Target: a formation energy of -0.5288 eV/atom for Pd2Si (P-62m), with a tolerance of 0.0080 eV/atom. The setting to vary is the share of Si replaced by Ge, and the calculations use PBE in Quantum ESPRESSO. We can only run the calculations at 0, 33.3, 66.7 and 100 %.

At 66.7 %, the first result is -0.5741 eV/atom. This falls short of the target. A second run at 0 % shows how the value responds, giving -0.6811 eV/atom. From the last two runs, a linear estimate points to 95 %. Rounding to the nearest available setting, we run at 100 % and obtain -0.5281 eV/atom. That result is close enough to the target of -0.5288 eV/atom, and we stop after three runs.

Below is the full list of runs, kept in the order in which they were done.

| share replaced (%) | formation energy (eV/atom) |
|---|---|
| 66.7 | -0.5741 |
| 0 | -0.6811 |
| 100 | -0.5281 |